Question: which of 11 crystals that contain silicon has an effective hole mass of 2.342 mₑ, within 0.050 mₑ? The effective hole mass is calculated for one candidate at a time with PBE in VASP 6.6.1.

Below are the candidates with their band gap, obtained in earlier calculations.

```
candidate          band gap (eV)
ZnAg2SiS4 (I-42m)           1.12
Hf2Si3C5 (R3m)              0.77
Si3SnO8 (C2/m)              3.05
SiSn3C4 (P-43m)             1.59
SiGeSn2O8 (Immm)            1.12
ZrSi2GeO8 (R3m)             3.83
Li2ZnSi2O6 (P2)             4.03
Si2SnS6 (C2)                1.45
HfSi2SnO8 (P-1)             2.57
HfSi3O8 (C2/m)              3.42
BaSi6N8 (Imm2)              3.26
```

Among crystals that contain silicon, a larger band gap has mostly gone with a larger effective hole mass in earlier results, and the search uses this as a guide.

Hf2Si3C5 was calculated first and gives 0.433 mₑ.

Since the result falls short, ZrSi2GeO8 is chosen for its larger band gap of 3.83 eV. Result: 1.880 mₑ.

Next, Li2ZnSi2O6, picked for its larger band gap of 4.03 eV because the last value was too low. It returns 2.362 mₑ.

Target of 2.342 mₑ met. This crystal is the one the search was after.